Dependence of the lattice parameter a of Pd (fcc) on share of Pd replaced by Au

The search described here concerns the share of Pd replaced by Au at which the lattice parameter a of Pd (fcc) attains 3.89 Å, allowing a deviation of 0.01 Å. It relies on calculations with WC, run in GPAW. For this purpose, computations are limited to the values 0, 25, 50, 75 and 100 %.

The search begins at 100 %, where the result is 4.12 Å. Because the initial run employed an extreme setting and its result exceeded the target, the search can continue in one direction only. The setting 50 % is taken next and yields 4.00 Å.

According to a linear estimate from the last two runs, the target lies at about 4 %. The calculation is carried out at 0 %, the nearest available setting, and produces 3.89 Å. The target of 3.89 Å is met at 0 %, where the result is 3.89 Å. In all, three runs were made.